Calculations with PBE in CP2K are used to find a biaxial strain in the (001) plane for TiW (CsCl type). At that setting, the in-plane stress should equal 1.321 GPa within 0.200 GPa. The choice of setting is limited. A run can be made at -1, -0.5, +0.5 and +1 % only.

The first setting is +0.5 %. It gives 0.948 GPa.

The current value is too low. We recall that more stretching needs more tensile stress. This points to +1 % as the next setting, and the calculation gives 1.712 GPa.

The target of 1.321 GPa falls between the results of +0.5 % and +1 %, which are adjacent settings. Both miss the tolerance. We therefore report +0.5 % as the closest, with 0.948 GPa. A linear estimate gives about +0.74 % for the target.